Matching a target effective hole mass among crystals of four elements

This search looked for a crystal among 14 crystals of four elements whose effective hole mass came to 1.8 mₑ within 0.1 mₑ, calculating each candidate in turn with LDA in VASP 6.6.1. The geometries used here came from an earlier relaxation with r2SCAN.

Before the search, the band gap of each candidate was known from earlier calculations. The values were these.

| candidate | band gap (eV) |
|---|---|
| BaCaTi2O6 (Amm2) | 1.98 |
| Mg2GeSnP4 (I-4) | 1.40 |
| TiSiGe2O8 (Pmmn) | 1.52 |
| HfTiPb2O6 (P4/mmm) | 1.58 |
| Sc2SnPbO6 (R3) | 2.26 |
| CsCdBrCl2 (P4/mmm) | 1.04 |
| HfSi2SnO8 (Imm2) | 2.92 |
| MgZn2Te2Se (Cm) | 0.79 |
| Cs2SnPbF6 (P4/mmm) | 1.80 |
| Cd12TeSeS10 (P1) | 0.53 |
| KNaTeO3 (P3) | 3.43 |
| BaYSe2F (P4/mmm) | 1.43 |
| Ba2CdSe2F2 (P-4m2) | 1.68 |
| AlGa3In2N6 (P31m) | 1.28 |

Earlier results for crystals of four elements had shown that those with a larger band gap mostly had a larger effective hole mass. This guided the choice of candidates.

1. The first candidate was Cs2SnPbF6, with an effective hole mass of 0.3 mₑ.
2. Since the value was below the target, the search moved to a larger band gap with KNaTeO3, at 3.43 eV, which gave 1.9 mₑ.

This was the crystal that had been looked for, and the search ended.